## Matching a set longitudinal speed of sound within a group of crystals that contain gallium

There are 16 crystals that contain gallium to choose from. We look for one with a longitudinal speed of sound of 5.935 km/s, within 0.200 km/s. The longitudinal speed of sound is calculated with PET-MAD-S 1.6 in UPET, one candidate at a time.

We start from known values. The table shows the mean nearest-neighbour distance of each candidate, taken from earlier calculations.

| candidate | structure | mean nearest-neighbour distance (Å) |
|---|---|---|
| Al7GaP4N4 | P1 | 2.029 |
| Al2GaSbN2 | Cm | 2.047 |
| AlGa2As2P | P1 | 2.408 |
| Al2Ga3InAsN5 | P3 | 1.990 |
| Al5Ga3As4P4 | Cm | 2.365 |
| Y2Sc5GaN8 | P4/mmm | 2.219 |
| GaInBi2 | P3m1 | 2.798 |
| AlGa2InSb3P | P1 | 2.548 |
| GaAg9Sn2 | P-3m1 | 2.918 |
| GaInN2 | P3m1 | 1.995 |
| Ga4As3P | P-43m | 2.413 |
| Al3Ga4InSb8 | R3m | 2.673 |
| Nb12Al2GaSn | Fm-3 | 2.669 |
| AlGaCu2Te4 | I-4 | 2.595 |
| AlGa5N6 | Cm | 1.926 |
| Al3Ga2InPN5 | Cm | 1.968 |

The choice is guided by earlier results for crystals that contain gallium. In those, the mean nearest-neighbour distance and the longitudinal speed of sound mostly move in opposite directions. A larger mean nearest-neighbour distance therefore points to a lower longitudinal speed of sound. We start with AlGa5N6. The result is 7.777 km/s. Too high. We move to a larger mean nearest-neighbour distance and choose Y2Sc5GaN8 (2.219 Å). The result is 8.460 km/s. The value for Y2Sc5GaN8 is further from the target than before. The mean nearest-neighbour distance alone does not decide the outcome. We keep searching. We are above the target. Next is Al3Ga4InSb8, with a larger mean nearest-neighbour distance of 2.673 Å. Its result is 4.059 km/s. A linear estimate from the last two results points to a mean nearest-neighbour distance near 2.479 Å. The closest remaining candidate is Ga4As3P (2.413 Å). The result is 4.941 km/s. Too low. We move to a smaller mean nearest-neighbour distance and choose Al5Ga3As4P4 (2.365 Å). The result is 5.948 km/s. This crystal meets the tolerance. The search ends after five runs.